The task is to find, among 11 crystals of space group Pmn2_1, one whose mean nearest-neighbour distance is 2.410 Å to within 0.010 Å. Each candidate is calculated in turn with PBE+D3(BJ) in VASP. We already know the mean atomic mass of all candidates:

| candidate | mean atomic mass (u) |
|---|---|
| WMoSe3S | 91.46 |
| CuSbS2 | 62.36 |
| HfMoTe4 | 130.81 |
| Sb4Se3S3 | 82.01 |
| CoCuSb6 | 106.63 |
| WMoSe4 | 99.28 |
| WMoTe4 | 131.70 |
| NbBiSe4 | 102.96 |
| VInSe4 | 80.27 |
| Bi2IClO2 | 102.05 |
| WMoS4 | 68.01 |

Earlier calculations on crystals of space group Pmn2_1 show that the mean nearest-neighbour distance mostly increases with the mean atomic mass. This rule, which we apply only to crystals of space group Pmn2_1, guides the choice.

For the first candidate, WMoTe4, we obtain a mean nearest-neighbour distance of 2.738 Å.

We are above the target, so we move to WMoS4, with a lower mean atomic mass of 68.01 u. Its result is 2.409 Å.

This crystal meets the requirement, and we stop here after two runs.